Among 9 crystals of the CsCl type that contain palladium, we are looking for a longitudinal speed of sound of 5.498 km/s, within 0.060 km/s, calculating one candidate after another with PET-OMAD-S in UPET. For each candidate, the volume per atom is known from calculations done before. The values are:

```
candidate,volume per atom (Å³)
ScPd,17.403
GaPd,14.358
PdSi,13.863
InPd,17.129
CaPd,20.841
AlPd,14.077
LiPd,12.688
LuPd,19.570
BePd,10.956
```

Previous calculations on crystals of the CsCl type that contain palladium show a pattern: where the volume per atom is larger, the longitudinal speed of sound is mostly lower. This steers our choice.

Starting with AlPd, we get a longitudinal speed of sound of 5.344 km/s. That is too low, so we moved to a crystal with a smaller volume per atom: PdSi, at 13.863 Å³. It gives 4.834 km/s. The rule of thumb did not hold for PdSi, whose result is further from the target. Other factors besides the volume per atom play a part, so we keep going. Since we fell short, the next candidate is BePd, whose volume per atom is smaller at 10.956 Å³. It comes out at 5.486 km/s. So this is the crystal we were looking for, and the search ends after three runs.